Among 11 crystals that contain gold, one with a Sommerfeld coefficient of 3.12 mJ/(K²·mol of atoms), within 0.30 mJ/(K²·mol of atoms), is wanted. The calculations are done with PBEsol+DMFT in w2dynamics 1.1.5 on the bands of Quantum ESPRESSO 7.5, candidate by candidate. The structures used here come from an earlier relaxation with r2SCAN, not with the method of the present calculations. The calculations assume a paramagnet at 600 K. Earlier calculations give the maximum instantaneous d-shell moment for every candidate, as shown in the following table.

```
candidate   structure  max. instantaneous moment of a d shell (μB)
Ni3AuSn2       P6/mmm                                          1.0
NiAuO2           R-3m                                          1.8
NiAu5Sn6          R-3                                          0.9
CoAuSn         I4/mmm                                          1.5
AuRh3            Cmmm                                          1.3
NiAu        CsCl type                                          1.0
InNiAu2        P4/mmm                                          1.0
Au3Rh      Cu3Au type                                          1.2
Au3Pd          I4/mmm                                          0.6
CuAuPdSn2        P3m1                                          0.7
CoAuSn2         P-3m1                                          1.4
```

For crystals that contain gold, a larger maximum instantaneous d-shell moment has mostly gone together with a larger Sommerfeld coefficient in earlier results, and this helps us decide which candidate to try.

A first calculation for Au3Pd gives 0.68 mJ/(K²·mol of atoms).

The value falls short of the target, so we go to a larger maximum instantaneous d-shell moment. For Ni3AuSn2 (maximum instantaneous d-shell moment 1.0 μB), the result is 1.79 mJ/(K²·mol of atoms).

The linear estimate from the last two results is a maximum instantaneous d-shell moment of about 1.5 μB. The closest remaining candidate is CoAuSn, with 1.5 μB, and it yields 3.08 mJ/(K²·mol of atoms).

The search ends here, as this crystal matches what we were looking for.